At what biaxial strain in the (001) plane does MgGeO3 (C2/m) have a minimum direct gap of 3.113 eV, within 0.020 eV? revPBE+D3(BJ) runs in SIESTA 5.4.2 are used to find out. Geometries were taken from PBEsol relaxations done before these calculations. Runs are possible only at -2, -1, 0, +1 and +2 %.

Run one: +1 %, giving 2.934 eV. Below target. A second run at 0 % is needed to see the direction, and it gives 3.022 eV.

The last two results, joined by a straight line, point to about -1.0 %. At -1 %, the closest setting, the value is 3.110 eV. This lies within the tolerance. Done in three runs.